## Finding a crystal with a given minimum direct gap among films that contain thallium

The question is which of 9 films that contain thallium has a minimum direct gap of 0.5 eV within 0.1 eV. To answer it, we calculate the minimum direct gap with PBE in Quantum ESPRESSO, taking the candidates one by one.

The following table summarises the mean nearest-neighbour distance for all candidates, as obtained in earlier calculations.

```
candidate	crystal structure	film	mean nearest-neighbour distance (Å)
CsTlICl(110)	P4mm	3.5 Å	3.1809
VTlC2(11-20)	R3m	7.0 Å	1.8758
CsTlI2(10-10)	P-3m1	13.5 Å	3.5510
TlBr(001)	rock salt	16.9 Å	3.2787
TlBi(110)	zinc blende	5.0 Å	2.9977
TaTlS3(010)	Pnma	5.3 Å	2.3922
AlGaTlP3(010)	Imm2	4.0 Å	2.3599
TlCl(001)	rock salt	9.8 Å	3.1831
ScTlS2(11-20)	P6_3/mmc	5.7 Å	2.6078
```

Among films that contain thallium, a larger mean nearest-neighbour distance has mostly gone together with a larger minimum direct gap in earlier results. We use this trend to decide which candidate to try next.

Our first choice is CsTlI2(10-10), for which we obtain 3.0 eV. Since the result is too high, AlGaTlP3(010) comes next. Its mean nearest-neighbour distance of 2.3599 Å is smaller. The calculation gives 1.4 eV. As the last result is too high, we pick VTlC2(11-20), whose mean nearest-neighbour distance of 1.8758 Å is smaller, and find 0.5 eV. The result lies close enough to the target of 0.5 eV, and this crystal is therefore the one sought.